The question is at which biaxial strain in the (0001) plane the volume per atom of Si3Ge3N8 (P-6) reaches 11.6 Å³, within 0.1 Å³. I answered it with PET-OMat-S calculations in UPET. Runs are limited to 0, +1.2, +2.4 and +3.6 %, and no other settings are available.

Starting at +3.6 %, the result is 12.3 Å³.

The current value is too high, and stretching a crystal usually gives it more volume. That makes +1.2 % the sensible next step. It gave 11.8 Å³.

Going by a straight line through the previous two points, the target should be near +0.2 %. At 0 %, the nearest setting on offer, the result is 11.6 Å³.

This one is inside the tolerance, which ends the search.